At which pressure does the density of Cs3YBr6 (Fm-3m) come to 4.32 g/cm³, within 0.04 g/cm³? We settle this by calculations with r2SCAN in VASP. Calculations are available only at the following settings: 0, 1.5, 3 and 6 GPa.

A first calculation at 0 GPa yields 3.44 g/cm³. With the result too low, we can rely on a simple physical fact: pressure raises the density. The setting that this suggests next is 3 GPa, and it gives 3.98 g/cm³.

The last two runs, joined by a straight line, suggest about 4.9 GPa. We therefore try 6 GPa, the nearest available setting, which gives 4.34 g/cm³. This is within the tolerance, so the search ends here after three runs.

It is useful to see these runs side by side, so the table below repeats each of them in the order in which it was made.

| pressure (GPa) | density (g/cm³) |
|---|---|
| 0 | 3.44 |
| 3 | 3.98 |
| 6 | 4.34 |